Which of 8 films with (11-20) faces that contain sulfur has an ionisation energy of 4.766 eV, within 0.040 eV? The ionisation energy is calculated with PBEsol in PySCF, one candidate at a time.

For each candidate, the band gap from earlier calculations is as follows.

| candidate | crystal structure | film | band gap (eV) |
|---|---|---|---|
| SnPbTeS(11-20) | R3m | 8.6 Å | 0.775 |
| Ge2TeS(11-20) | R3m | 6.0 Å | 0.505 |
| Cd2SeS(11-20) | P3m1 | 4.2 Å | 2.336 |
| Ge2SnSe2S(11-20) | P3m1 | 7.9 Å | 0.802 |
| Al2CS(11-20) | R3m | 6.9 Å | 1.049 |
| GeSnTeS(11-20) | R3m | 4.2 Å | 0.984 |
| Cd2HgSeS2(11-20) | P3m1 | 6.3 Å | 1.410 |
| CdHgSeS(11-20) | R3m | 4.2 Å | 1.644 |

Guide for films with (11-20) faces that contain sulfur, from earlier results: a larger band gap mostly comes with a higher ionisation energy. The first candidate is SnPbTeS(11-20). Its ionisation energy comes out at 4.474 eV. Too low. Next comes Al2CS(11-20), with a larger band gap of 1.049 eV, giving 5.011 eV. A straight line through the last two results puts the target at a band gap of about 0.924 eV. Of those left, GeSnTeS(11-20) comes nearest (0.984 eV) and gives 4.779 eV. With this result the search is complete: this crystal meets 4.766 eV.